**Finding a crystal with a specified minimum direct gap among crystals of three elements**

Among 13 crystals of three elements, one with a minimum direct gap of 0.495 eV (within 0.100 eV) is sought. Candidates are calculated one after the other with PBEsol in the unnamed code.

Values of formation energy known from earlier calculations are listed below for each candidate:

\begin{tabular}{lr}
\hline
candidate & formation energy (eV/atom) \\
\hline
CsCaF3 (cubic perovskite) & -3.487 \\
SiSn3O8 (C2/m) & -1.929 \\
ScNbS4 (I-4) & -1.053 \\
Sc6GaN7 (C2/m) & -1.771 \\
MoPbO4 (I4\_1/a) & -1.847 \\
Si5Ge6Pb (C2) & 0.091 \\
Al4GaN5 (R-3m) & -1.114 \\
ScInN2 (Pmn2\_1) & -0.842 \\
Nb4Ag2O11 (C2/m) & -2.193 \\
W3TeO12 (Pmm2) & -1.841 \\
Zn5Cd2Se7 (R3m) & -0.619 \\
Ti2SnO6 (C2) & -2.446 \\
CaZnO2 (P3m1) & -2.089 \\
\hline
\end{tabular}

Since earlier results for crystals of three elements show that a smaller minimum direct gap is mostly found together with a higher formation energy, the candidates were chosen accordingly. The search begins with ScInN2. Its minimum direct gap comes out as 1.602 eV. The value is too high. A candidate with a higher formation energy, Zn5Cd2Se7 at −0.619 eV/atom, was calculated next and yields 0.738 eV. To bring the result down, Si5Ge6Pb was tried, having a higher formation energy of 0.091 eV/atom. It gives 0.474 eV. This crystal meets the tolerance and is the one that was looked for.